The question is which strain along [001] under uniaxial stress brings the volume per atom of Ba3Ti2TaO9 (Cmmm) to 12.93 Å³, with a tolerance of 0.01 Å³. It is answered with PBEsol calculations in the unnamed plane-wave code. Results can be obtained for -1, -0.5, 0, +0.5 and +1 %, and for no setting in between or beyond.

Starting at 0 %, the result is 12.90 Å³. The last result is too low. Given that stretching a crystal usually gives it more volume, the search moves to +1 %. This setting yields 12.97 Å³. A linear estimate based on the last two runs gives roughly +0.43 %. The next run uses +0.5 %, nearest to that, and yields 12.94 Å³. This is within the tolerance, and the search ends here.

The following table gives every run described above, in chronological order.

| strain (%) | volume per atom (Å³) |
|---|---|
| 0 | 12.90 |
| 1 | 12.97 |
| 0.5 | 12.94 |